Search of films with (010) faces for a target net spin moment per atom

This memo records a search among 12 films with (010) faces for a net spin moment per atom of 1.090 μB within 0.090 μB, calculating one candidate at a time with PBE in SIESTA. The geometries used here come from an earlier relaxation with PBEsol. For each candidate, density of states near the Fermi level is already available from earlier calculations:

| candidate | crystal structure | film | DOS within 0.2 eV of the Fermi level (states/eV per atom) |
|---|---|---|---|
| Fe3Ni5Pd2B10(010) | – | 7 Å, Pd at the surface | 0.430 |
| FeCo2Ru(010) | – | 8 Å, Ru at the surface | 1.255 |
| TiVO4(010) | Pc | 13.7 Å | 0.291 |
| Mn2Fe3Ni5B10(010) | – | 7 Å, Mn at the surface | 0.539 |
| FeCo(010) | – | 8 Å, Fe at the surface | 0.868 |
| NaMnH4(010) | Cmmm | 13.5 Å | 0.208 |
| Fe3Co2Ni5B10(010) | – | 7 Å, Co at the surface | 0.534 |
| FeCoB(010) | Ima2 | 5.0 Å | 0.857 |
| MnFeCo2(010) | Imm2 | 8.0 Å | 0.938 |
| CoNiCu(010) | Imm2 | 5.3 Å | 1.247 |
| AlCo3B2(010) | – | 11 Å, Al at the surface | 0.670 |
| Co2Pd4Si3(010) | Amm2 | 5.2 Å | 0.707 |

The choice of candidate follows a trend seen in earlier results for films with (010) faces. There, a higher density of states near the Fermi level mostly comes with a larger net spin moment per atom.

1. First run: FeCo(010), giving 2.242 μB.
2. Since the value exceeds the target, Fe3Ni5Pd2B10(010) is chosen next for its lower density of states near the Fermi level of 0.430 states/eV per atom. Result: 0.115 μB.
3. By a linear estimate from the last two results, the target lies at a density of states near the Fermi level near 0.631 states/eV per atom. AlCo3B2(010), at 0.670 states/eV per atom, is the closest remaining candidate and gives 0.088 μB.
4. Against the rule of thumb, AlCo3B2(010) moved the result away from the target. The density of states near the Fermi level does not determine the outcome alone. The search goes on. Since the value falls short of the target, FeCoB(010) is chosen next for its higher density of states near the Fermi level of 0.857 states/eV per atom. Result: 1.113 μB.

This crystal is the one sought. The search is complete.